For In2Ni3Au (P6/mmm), the aim is to find the biaxial strain in the (0001) plane at which the mean nearest-neighbour distance comes to 2.51 Å within 0.01 Å. Calculations with LDA, carried out in VASP, settle the matter. It should be kept in mind that the available settings are restricted to -2.4, -1.6, -0.8 and 0 %, and no calculation can be performed between or beyond them.

The first run, at 0 %, gives 2.55 Å. It is known that stretching a crystal usually moves its atoms apart. With the current value too high, this fixes the side on which the search must continue, and the run with -0.8 % returned 2.54 Å.

This is closer, though not yet close enough, so we continue in the same direction to -1.6 %, where the result is 2.53 Å. Moving on in the same direction, as the last step did not go far enough, we reach -2.4 %, where the calculation gives 2.51 Å. This lies within the tolerance, and the search ends here.